# Crystals of space group Pmma: locating a crystal with a chosen maximum zone-centre phonon frequency without LO shift

This search covers 10 crystals of space group Pmma. We seek a maximum zone-centre phonon frequency without LO shift of 460.7 cm⁻¹ within 20.0 cm⁻¹. Each candidate is calculated in turn with PET-MAD-S 1.6 in UPET.

Earlier calculations provide the following values of volume per atom.

| candidate | volume per atom (Å³) |
|---|---|
| HfTiGe2 | 17.18 |
| PtMo | 15.11 |
| Pt2SiGe | 15.45 |
| TiWO4 | 11.28 |
| TiPd | 15.45 |
| NbWCO | 11.15 |
| NiMo | 12.95 |
| TiNbSi4 | 14.43 |
| HfWO5 | 12.55 |
| WMo3 | 15.86 |

Earlier results for crystals of space group Pmma show that a larger volume per atom mostly goes with a lower maximum zone-centre phonon frequency without LO shift. This guides the choice.

We start with Pt2SiGe. It gives 318.7 cm⁻¹. Below the target, the search moves to a smaller volume per atom and takes TiNbSi4 (14.43 Å³). This gives 464.2 cm⁻¹. This is the crystal sought. In total, two runs were made.